The question considered here is the biaxial strain in the (001) plane at which Hf3NbO8 (Pm-3m) attains a mean nearest-neighbour distance of 2.172 Å, with a tolerance of 0.003 Å. Calculations with r2SCAN, carried out in VASP, are used to answer it. Calculations are available only at -3, -1.5, 0, +1.5 and +3 %.

The search begins at −1.5 %, where the result is 2.155 Å. Because stretching a crystal usually moves its atoms apart, a value that is too low points to +1.5 % as the next setting. This run gives 2.189 Å.

A linear estimate from the last two runs places the target at about 0.0 %. The run is made at 0 %, the nearest available setting, and gives 2.172 Å. The value is thus close enough to the target of 2.172 Å, and the search concludes.

A complete list of the runs, in the order in which they were made, is given in the table below.

```
strain (%)	mean nearest-neighbour distance (Å)
-1.5	2.155
1.5	2.189
0	2.172
```